Searching crystals that contain sulfur for a given effective hole mass

The question here is which of 8 crystals that contain sulfur has an effective hole mass of 1.862 mₑ, within 0.050 mₑ. We calculate the effective hole mass one candidate at a time with PBE in Quantum ESPRESSO. Here is the band gap for each candidate, known from earlier calculations:

| candidate | band gap (eV) |
|---|---|
| Mn2SO (R-3m) | 0.55 |
| Al2CuAgS4 (I-4) | 1.56 |
| Hf2SN2 (P6_3/mmc) | 0.98 |
| Cd2SeSO8 (Amm2) | 2.09 |
| BaLiB3S6 (Cc) | 2.80 |
| BaSrSO (R3m) | 2.28 |
| Zn5Te2SeS2 (I-4m2) | 0.91 |
| TaCu3S4 (P-43m) | 1.92 |

Earlier results give a useful rule for crystals that contain sulfur: where the band gap is larger, the effective hole mass is mostly larger as well. We let this guide the choice.

Starting with Cd2SeSO8, the effective hole mass is 1.754 mₑ. This is below the target. The next crystal is BaSrSO, whose band gap of 2.28 eV is larger. It gives 0.692 mₑ. With BaSrSO we actually got further from the target, which the rule of thumb didn't predict. Clearly the band gap doesn't decide everything. As the result falls short of the target, BaLiB3S6, with a larger band gap of 2.80 eV, is calculated next and gives 1.836 mₑ. This result is close enough to 1.862 mₑ, which makes it the crystal we were after.